The task is to find which of 10 crystals of two elements has an effective electron mass of 0.17 mₑ, to within 0.02 mₑ. The effective electron mass is calculated for one candidate at a time with r2SCAN+rVV10 in VASP 6.6.1. Structural relaxation was carried out separately, with PBE+D3(BJ), prior to these calculations.

For each candidate, the minimum direct gap from previous calculations is tabulated below.

```
candidate	structure	minimum direct gap (eV)
WS2	R3m	2.1
HfSe2	CdI2 type	1.7
SnCl4	P2/c	2.7
Sc2Se3	R-3m	2.1
MoS2	P6_3/mmc	1.8
BiI	C2/m	0.8
MoS2	R3m	1.9
Tl2O	R-3m	0.7
GaS	P6_3mc	2.1
Ta2Se5	Pmmn	1.1
```

For crystals of two elements, previous results indicate that the effective electron mass is mostly larger where the minimum direct gap is larger. The choice of the next candidate follows this trend.

We began with Sc2Se3, which gives 0.55 mₑ. The value exceeds the target. We therefore moved to BiI, whose minimum direct gap is smaller at 0.8 eV, and obtained 0.17 mₑ. This crystal fits the target, and the search stops here.